Finding a target effective hole mass among crystals of four elements

Which of 10 crystals of four elements has an effective hole mass of 0.21 mₑ, within 0.01 mₑ? The effective hole mass is calculated for one candidate at a time with PBEsol+D3(BJ) in SIESTA.

From earlier calculations, the band gap values are as follows.

\begin{tabular}{lrr}
\hline
candidate & structure & band gap (eV) \\
\hline
K2LiBiCl6 & P4/mmm & 1.343 \\
AlBSbP & P3m1 & 0.631 \\
Al4GaAs3P2 & I-4m2 & 1.386 \\
ZnCdAsI & P3m1 & 0.407 \\
Cd4Te2SeS & Cm & 0.584 \\
SiGeSn2O8 & Pmmm & 0.644 \\
Ca8Bi4SO & Cmmm & 0.779 \\
Al4InSb2As3 & Cm & 1.092 \\
GaInAsP & Pmm2 & 0.426 \\
AlGa6Sb2As5 & Cm & 0.343 \\
\hline
\end{tabular}

Trend from earlier results, limited to crystals of four elements: larger band gap, mostly larger effective hole mass. Candidates are picked accordingly.

For AlGa6Sb2As5, the first candidate, the effective hole mass comes out as 0.07 mₑ.

The result falls short of the target. Next is a crystal with a larger band gap, GaInAsP (0.426 eV), which gives 0.09 mₑ.

Since the value is below the target, a candidate with a larger band gap follows: Cd4Te2SeS, at 0.584 eV. Result: 0.21 mₑ.

This is the crystal sought, and the search ends.